# Screening crystals of space group P3m1 for a target minimum direct gap

The aim of this numerical experiment is to find, among 12 crystals of space group P3m1, one whose minimum direct gap is 1.71 eV within 0.04 eV. The minimum direct gap is calculated with PBE+D3(BJ) in Quantum ESPRESSO, one candidate at a time. The geometries entering the calculations had been obtained earlier by relaxation with PBEsol. Already available for every candidate is the mean atomic mass, listed in the following table.

| candidate | mean atomic mass (u) |
|---|---|
| Be2Cd4Se3S3 | 67 |
| ZnCdTe2 | 108 |
| MgZn3O4 | 36 |
| Cd6Se5S | 92 |
| Li3Ag3I5Br | 88 |
| Zn3SeS2 | 57 |
| ZnCdHgTe3 | 127 |
| Li3Ag3BrCl5 | 50 |
| Be2CdHgS4 | 57 |
| GaAlP2 | 40 |
| Cd4Pb2Se3S3 | 100 |
| Zn8Se3S5 | 58 |

For crystals of space group P3m1, earlier results indicate that a higher mean atomic mass mostly comes with a smaller minimum direct gap, so the next candidate is picked accordingly.

The first candidate is Zn3SeS2, for which the minimum direct gap comes out as 1.62 eV. To raise the value toward the target, a crystal with a lower mean atomic mass is chosen next: Li3Ag3BrCl5, at 50 u, which gives 1.56 eV. With Li3Ag3BrCl5 the value moved in the wrong direction, so the mean atomic mass alone does not decide the result. Nevertheless, the search is continued. Since the result lies below the target, we turn to a crystal with a lower mean atomic mass, namely GaAlP2 at 40 u. It gives 1.71 eV. Since the value falls inside the tolerance, the search ends here with this crystal as the one sought.